Adjusting the biaxial strain in the (0001) plane to obtain a chosen minimum direct gap for Si13Ge (R3m)

This part of the report searches for the biaxial strain in the (0001) plane that gives Si13Ge (R3m) a minimum direct gap of 1.76 eV, within 0.04 eV, based on calculations with optB88-vdW in CP2K. The crystal structures used here had already been relaxed with PBE before these calculations were carried out. Only the settings -2, -1, 0, +1 and +2 % were available for the runs.

Starting at 0 %, the calculation returns 1.44 eV. Since the value is too low and a single run cannot tell which direction to move in, a second run at -1 % was needed, and it gives 1.60 eV. According to a straight line through the last two points, the target lies at about -2.0 %. The nearest setting that can be used is -2 %, which gives 1.76 eV. That is within the tolerance, so this run concluded the search.